# Share of Ag replaced by Na and the mean nearest-neighbour distance of CuAgCl2 (P3m1)

The task is to find the share of Ag replaced by Na that brings the mean nearest-neighbour distance of CuAgCl2 (P3m1) to 2.371 Å. A deviation of up to 0.003 Å is accepted. We use PBEsol in GPAW 26.7.0. We can compute results at 0, 33.3, 66.7 and 100 %, and at no other setting.

A first run at 0 % gives 2.332 Å. The search started from an extreme setting. That run gave a value that was too low. All remaining settings therefore lie on one side. The next choice was 33.3 %, which gave 2.355 Å. The last two runs define a straight line. It meets the target near 56 %. The nearest setting we can use is 66.7 %, which gives 2.371 Å. This matches the target within the tolerance, so the search ends after three runs.